This search determines the biaxial strain in the (001) plane that brings the volume per atom of Fe (I4/mmm) to 10.889 Å³ (tolerance 0.020 Å³). Each run is a PBE calculation in VASP. Runs are available only at -1, 0, +1 and +2 %.

At 0 %, the starting point, the result is 10.764 Å³. Because stretching a crystal usually gives it more volume, a value that is too low calls for a move toward +1 %. That run gives 10.894 Å³. The result matches the target of 10.889 Å³ within the tolerance, so the search stops after two runs. Interpolation gives about +0.96 % as the setting for exactly 10.889 Å³.